Calculations with PBEsol in VASP 6.6.1 were run for NbB2 (P6/mmm) to find the biaxial strain in the (0001) plane giving a strain normal to the plane of −0.885 %, within 0.200 %. Only the settings -2.4, -1.2, +1.2 and +2.4 % were accessible to the calculations.

The first run, at −2.4 %, gave 2.256 %. Because a crystal that is stretched in a plane usually gets thinner across it, a value that was too high pointed towards −1.2 %. The run at −1.2 % gave 1.013 %. Drawing a straight line through the last two results gave about +0.6 % for the target. The run at +1.2 %, the nearest possible setting, gave −0.941 %. This met the requirement, and no further runs were made.